# Finding the right share of Te replaced by S for a target lattice parameter b of WTe2 (single layer)

For WTe2 (single layer), which share of Te replaced by S brings the lattice parameter b to 5.7495 Å, give or take 0.0300 Å? We find out by running PBEsol in CP2K. Only the settings 0, 25, 62.5, 87.5 and 100 % can actually be computed here.

At 62.5 %, the first result is 6.0326 Å. This lies above the target. To see which way the value moves, we run at 25 % as well and get 6.1184 Å. The value moved away from the target, so the next run is at 87.5 %, in the opposite direction, giving 5.7625 Å. This lands close enough to 5.7495 Å, and we stop.